Searching crystals that contain hafnium for a crystal with a chosen volume per atom

One of 13 crystals that contain hafnium is wanted with a volume per atom of 24.584 Å³, within 0.300 Å³. Candidates are calculated one at a time with r2SCAN+D3(BJ), using VASP 6.6.1.

The following table gives the known mean atomic mass for every candidate.

```
candidate    structure  mean atomic mass (u)
Zr4HfPtS12        C2/m                 62.40
ZrHfSe3S            Cm                 89.78
HfS2          P6_3/mmc                 80.87
Hf4TiSe8S2        P3m1                 97.18
ZrHfTe2Se2       P-3m1                113.81
HfPt2TeSeS4         Cm                100.38
HfSeS             P3m1                 96.51
HfPt2S6          P-31m                 84.56
ZrHfTiS6            R3                 56.66
HfNbTe4           P2/m                130.30
HfTiTe4           P2/m                122.79
HfTiTe2Se2          Pm                106.58
Hf3Se5S           P31m                106.93
```

Among crystals that contain hafnium, the mean atomic mass and the volume per atom tend to rise together in earlier results, so a higher mean atomic mass points to a larger volume per atom. This helps decide where to look. The first candidate is HfS2, and its volume per atom comes out at 22.101 Å³. Being too low, the result points towards a higher mean atomic mass, so HfPt2TeSeS4 is tried next. Its mean atomic mass is 100.38 u, and it yields 21.864 Å³. With HfPt2TeSeS4, the value went the wrong way, which shows that the mean atomic mass is not the only thing that matters. Even so, the search carries on. Being too low, the result points towards a higher mean atomic mass, so HfTiTe4 is tried next. Its mean atomic mass is 122.79 u, and it yields 28.783 Å³. A linear estimate places the target at a mean atomic mass of around 109.19 u, so the next candidate is Hf3Se5S, whose mean atomic mass is 106.93 u. It gives 24.659 Å³. This result is close enough to the target of 24.584 Å³, which makes this crystal the one sought.